Which of 16 sheets that contain selenium has an electron affinity of 4.01 eV, to within 0.06 eV? The electron affinity is calculated for one candidate after another with LAK in VASP. Before these calculations, all structures were relaxed with PBE+D3(BJ).

Each candidate's band gap, taken from earlier calculations, appears in the following table.

| candidate | form | band gap (eV) |
|---|---|---|
| HfSe2 | 4 layers | 0.89 |
| WMoSe4 | 2 layers | 1.36 |
| Mo2SeS3 | 2 layers | 1.42 |
| GeSn2Se6 | single layer | 0.97 |
| Sb4Se5S | 2 layers | 1.25 |
| GaSe | single layer | 2.87 |
| HfSeS | single layer | 1.27 |
| SnSeS | 3 layers | 1.36 |
| GeSeS | 2 layers | 0.36 |
| Mo2Se3S | 2 layers | 1.37 |
| MoSe2 | single layer | 1.71 |
| WSe2 | 3 layers | 1.29 |
| ZrHfSeS3 | 2 layers | 1.25 |
| ZrHfSe2S2 | single layer | 1.11 |
| ZrSeS | 4 layers | 0.94 |
| Ga2TeSe | 2 layers | 1.60 |

Guiding the choice is a rule from earlier results for sheets that contain selenium: as band gap rises, electron affinity mostly falls.

Starting with HfSe2, the calculation gives 4.95 eV.

Since the result is too high, Ga2TeSe is chosen next for its larger band gap of 1.60 eV, and it gives 4.03 eV.

Here the result is within the tolerance around the target 4.01 eV, so this is the crystal sought.